Which of 12 crystals of four elements has a formation energy of −2.954 eV/atom, within 0.100 eV/atom? We compute the formation energy one candidate at a time with r2SCAN in the unnamed plane-wave code.

The mean nearest-neighbour distance of each candidate is known from earlier calculations and listed below.

```
candidate             mean nearest-neighbour distance (Å)
In6SbAs3P2 (Cm)                                    2.6127
AlCuPbAs2 (Pmmm)                                   2.6311
YAlInN3 (P-3m1)                                    2.2459
Ba2NaTa3O10 (P4/mmm)                               2.1008
CaMnPF (P4/nmm)                                    2.3559
CoNiSi2Ge2 (R-3m)                                  2.3369
AlGa3Sb2As2 (Cmm2)                                 2.5282
LaMgBN (P4/nmm)                                    1.9713
ScInCdO4 (R3m)                                     2.1112
SrNiSO2 (Cmcm)                                     2.0935
AlGaIn2O6 (Cm)                                     1.9443
ScAl2InO6 (Cm)                                     1.9177
```

Among crystals of four elements, a larger mean nearest-neighbour distance has mostly gone with a higher formation energy in earlier results. The choice follows this. The first candidate is SrNiSO2, with a formation energy of −1.527 eV/atom. Since the value is too high, we pick ScAl2InO6 with its smaller mean nearest-neighbour distance (1.9177 Å) and obtain −2.952 eV/atom. This lies close enough to the target of −2.954 eV/atom, which makes this crystal the answer.